To find which of 12 crystals of three elements reaches a Fermi velocity of 9.36 ×10⁵ m/s within 0.30 ×10⁵ m/s, the Fermi velocity is calculated for one candidate after another with WC in SIESTA.

The table lists the mean nearest-neighbour distance of every candidate, taken from earlier calculations.

| candidate | mean nearest-neighbour distance (Å) |
|---|---|
| Mg2ZnPd (Heusler) | 2.7639 |
| Hf2TaC (Imm2) | 2.2897 |
| SrFeO2 (P4/mmm) | 2.1011 |
| HfCo2W (P4/mmm) | 2.6162 |
| CuAu2Sn (Heusler) | 2.8239 |
| NiCuSb2 (P-3m1) | 2.5746 |
| Hf2SiC (Imm2) | 2.2414 |
| Ti2GaMo (P4/mmm) | 2.7104 |
| TaWN (P3m1) | 2.1408 |
| Li2InPd (F-43m) | 2.7534 |
| CdCuS2 (C2/m) | 2.3846 |
| Mg2InPd (F-43m) | 2.8763 |

Among crystals of three elements, a larger mean nearest-neighbour distance mostly goes with a higher Fermi velocity, according to earlier results. The search uses this. First calculated: Mg2InPd, at 11.40 ×10⁵ m/s. The value is above the target, so Ti2GaMo comes next. Its mean nearest-neighbour distance, 2.7104 Å, is smaller, and its result is 3.64 ×10⁵ m/s. From the last two points, a linear estimate points to a mean nearest-neighbour distance of roughly 2.8327 Å. CuAu2Sn, with 2.8239 Å, is the nearest candidate left. Its result is 9.46 ×10⁵ m/s. It matches the target of 9.36 ×10⁵ m/s. Search complete after three runs.